Task: find the biaxial strain in the (001) plane at which MnAlCo2 (Heusler) has a mean nearest-neighbour distance of 2.442 Å ± 0.001 Å, using PBEsol in GPAW. Only -1.5, -0.75, 0, +0.75 and +1.5 % are available as settings for the runs.

The first run, at +0.75 %, gives 2.447 Å.

So far the result is too high, and stretching a crystal usually moves its atoms apart. The search therefore moves to 0 % and obtains 2.442 Å.

The result is close enough to 2.442 Å, and the search ends here.